Among 14 crystals that contain zirconium, I looked for one with a maximum zone-centre phonon frequency without LO shift of 516 cm⁻¹ (within 20 cm⁻¹), calculating the candidates one after another with rev-vdW-DF2 in CP2K 2026.2. The mean atomic mass, known beforehand for all candidates, is given in the table below.

```
candidate  structure  mean atomic mass (u)
ZrTiC2        P4/mmm                  40.8
ZrHfO4         I-4m2                  55.6
ZrTeSe        P6_3mc                  99.3
ZrO2        I4_1/amd                  41.1
ZrHfS4         I-4m2                  66.3
ZrPtSe2S2      P-3m1                  84.7
ZrSiC2          Pmm2                  35.8
ZrNbC2        P4/mmm                  52.0
ZrHfO4         P-4m2                  55.6
ZrAg          P4/nmm                  99.5
ZrTaNb2N4      P-6m2                  64.3
ZrTaSe2        P-6m2                 107.5
ZrHfN2        P4/mmm                  74.4
ZrHfC2        P4/mmm                  73.4
```

Since earlier results for crystals that contain zirconium show that a higher mean atomic mass mostly comes with a lower maximum zone-centre phonon frequency without LO shift, that relation is used to decide which candidate to try.

Starting with ZrTaSe2, the calculation gives 285 cm⁻¹. Being too low, this calls for a candidate with a mean atomic mass that is lower. ZrPtSe2S2, at 84.7 u, gives 322 cm⁻¹. As the result lies below the target, the search continues with ZrTaNb2N4, where the mean atomic mass is lower at 64.3 u, and obtains 641 cm⁻¹. A linear estimate from the last two results points to a mean atomic mass of roughly 72.3 u. The nearest remaining crystal is ZrHfC2 (73.4 u), and its result is 592 cm⁻¹. That is too high, so the next candidate should have a mean atomic mass that is higher: ZrHfN2, with 74.4 u. It gives 523 cm⁻¹. This crystal fits the requirement, so no further candidates need to be checked.